Which of 9 sheets that contain sulfur has an electron affinity of 6.0 eV, within 0.1 eV? The electron affinity is calculated with PBE+D3 in CP2K 2026.2, one candidate at a time. Structural relaxation was done in advance, with PBE+D3(BJ).

The table lists the band gap of every candidate, taken from earlier calculations.

```
candidate,form,band gap (eV)
As2S3,single layer,2.05
GaS,single layer,2.53
GaInS2,2 layers,1.52
SnS2,single layer,1.55
SnSeS,3 layers,0.80
SiS2,2 layers,3.18
Ga2SeS,single layer,2.19
In2S3,3 layers,0.68
CaBiS2F,single layer,0.72
```

Previous results on sheets that contain sulfur indicate that the electron affinity is mostly smaller when the band gap is larger. This trend directs the search.

The calculation for As2S3 comes first and yields 3.5 eV.

This is too low, so the next candidate has a smaller band gap: In2S3, with 0.68 eV. It gives 6.0 eV.

The search ends with this crystal.